For SiS2 (Ibam), the strain normal to the plane depends on the biaxial strain in the (100) plane. Runs with MACE-MPA-0+D3(BJ) in MACE 0.3.16 find the biaxial strain in the (100) plane that gives -0.69 %, within 0.20 %. Calculations can be done at -2.4, -1.2, +1.2 and +2.4 % and at no other setting.

Run 1 is at -1.2 %. It gives 0.85 %. The value so far is too high. Since a crystal that is stretched in a plane usually gets thinner across it, the next setting is +1.2 %. It gives -0.81 %. The target -0.69 % is met within the tolerance. The search ends here.